## Tuning the minimum direct gap of NaCl (rock salt) through the thickness of a film with (110) faces

This search looks for the thickness of a film with (110) faces that gives NaCl (rock salt) a minimum direct gap of 3.92 eV, within 0.02 eV. Each run is a calculation with PBE+rVV10L in VASP. The crystal structures were relaxed beforehand with PBE. The calculations could be run only at 6, 10.1, 14.1 and 18.1 Å.

We start at 14.1 Å. The result is 4.21 eV. That is too high. A single run does not show which way to go, so a second run follows at 10.1 Å. It gives 4.15 eV. The step helped, but it fell short. We go further, to 6 Å. There the value is 3.93 eV. That is within the tolerance, so the search ends here.